Which of 12 crystals that contain gallium has a Young's modulus of 48.98 GPa, within 7.00 GPa? Each candidate is calculated in turn. The calculations use PET-OMat-S in UPET.

For each candidate, the formation energy is known from previous calculations. The table collects these values.

| candidate | structure | formation energy (eV/atom) |
|---|---|---|
| GaAuBi2 | P3m1 | 0.1322 |
| ScZrGaAu | F-43m | -0.5584 |
| GaBi3Br3 | Pm-3m | -0.2240 |
| Al3Ga3AsP5 | P1 | -0.5010 |
| AlGa4Sb5 | Imm2 | -0.1414 |
| SrZrGa2Pb2 | Amm2 | -0.2371 |
| Al5GaAsPN4 | P3 | -0.7506 |
| Ga2In3As3P2 | Imm2 | -0.2628 |
| Mn3Ga2Co6Sb | P-3m1 | -0.2019 |
| GaIn4Sb5 | R3m | -0.1065 |
| Al5GaAs3P3 | P3m1 | -0.5174 |
| Ga4SbAsP2 | R3m | -0.2756 |

Earlier results for crystals that contain gallium show a trend. Those with a higher formation energy mostly have a lower Young's modulus. This guides the choice. The rule applies only to crystals that contain gallium.

AlGa4Sb5 is calculated first. Its Young's modulus is 73.38 GPa. This lies above the target. The search moves to a higher formation energy. The candidate is GaIn4Sb5 (-0.1065 eV/atom), and it gives 46.00 GPa. GaIn4Sb5 gives 46.00 GPa. That meets the target of 48.98 GPa. The search took two runs.